Which of the crystals that contain tin has the required density

The problem is to find which of 10 crystals that contain tin has a density of 6.67 g/cm³, within 0.20 g/cm³. The density is calculated with PBEsol in VASP 6.6.1, for one candidate at a time. The table below gives the mean atomic mass of every candidate, which is known beforehand.

\begin{tabular}{lrr}
\hline
candidate & structure & mean atomic mass (u) \\
\hline
AuPdSn4 & P4/mmm & 129.71 \\
BeSnSb2 & I-42d & 92.81 \\
Co6GeSnC2 & P4/mmm & 56.90 \\
Cd2Sn4Se3S3 & P2/m & 86.06 \\
Ni3Pt3Sn2 & P-4m2 & 124.84 \\
SnPb2Te2S & P-3m1 & 136.73 \\
Ca3Ti2SnO9 & Cmmm & 31.91 \\
CuAg5Sn2 & Pm & 105.04 \\
Ge3SnO8 & P2/m & 38.72 \\
Zr3Sn3N8 & Imm2 & 52.99 \\
\hline
\end{tabular}

Earlier results for crystals that contain tin show that those with a higher mean atomic mass mostly have a higher density as well. This guides the choice of the next candidate. The first candidate is Ge3SnO8. Its density comes out as 6.37 g/cm³. The value lies below the target, which points to a crystal with a higher mean atomic mass. For Zr3Sn3N8, with 52.99 u, the result is 6.57 g/cm³. This meets the requirement, and the search is complete after two runs.